Runs with PBE in SIESTA determine at which pressure the density of NiPd2PtSi4 (Pm) equals 8.450 g/cm³, within 0.010 g/cm³. The search is limited to the settings 0, 1.5, 3, 4.5 and 6 GPa.

We start at 0 GPa and obtain 8.250 g/cm³.

The value so far is too low. Since pressure raises the density, the search moves to 1.5 GPa, which gives 8.328 g/cm³.

From a linear estimate on the last two points, the target lies at about 3.8 GPa. The run at the nearest setting, 4.5 GPa, gives 8.477 g/cm³.

Between 1.5 GPa and 4.5 GPa the result crosses the target, so we run at 3 GPa and get 8.403 g/cm³.

Between 3 GPa and 4.5 GPa there is no further setting, and the target of 8.450 g/cm³ sits between their results. Neither is within the tolerance. The search reports 4.5 GPa as the closest, at 8.477 g/cm³, and estimates by a straight line that the target lies near 4.0 GPa.